At which pressure does the mean nearest-neighbour distance of AlB5P3N3 (Amm2) come to 1.615 Å, within a tolerance of 0.001 Å? This is established through calculations with r2SCAN+rVV10 using VASP. Only the settings 0, 1.5, 3 and 6 GPa are accessible to calculation.

A first calculation is carried out at 1.5 GPa and returns 1.612 Å.

The result so far is too low. The relation that pressure usually brings the atoms closer together determines the side on which the search continues, and the calculation at 0 GPa yields 1.615 Å.

With this result the target of 1.615 Å is met within the tolerance, and the search is complete.